The aim of this search is to find the strain along [0001] under uniaxial stress at which the density of Al5GaN6 (P31m) reaches 3.85 g/cm³, within 0.01 g/cm³. The question is answered with PBEsol calculations in Quantum ESPRESSO 7.5. Runs can be carried out only at -4.5, -3, -1.5 and 0 %, so the answer has to be found among these settings.

The first calculation, at -3 %, gives 3.82 g/cm³.

So far the value is too low. Since stretching a crystal usually lowers its density, the next setting should lie on the side that corrects this, and -4.5 % was chosen. It gave 3.85 g/cm³.

With this result the target of 3.85 g/cm³ is met within the tolerance, and the search ends.